We want to find the strain along [001] under uniaxial stress at which CrAlFeSb (P2_1) has a uniaxial stress of -1.885 GPa, give or take 0.300 GPa. To do so, we run calculations with PET-OMat-S in UPET. Only the following settings can be computed: -2, -1, +1 and +2 %.

At +2 %, the starting point, the result is 3.053 GPa. It is known that more stretching needs more tensile stress. Because the result obtained so far is too high, the next run uses -1 %, and it yields -1.807 GPa. The value now falls within the accepted range around the target, so the search is complete after two runs.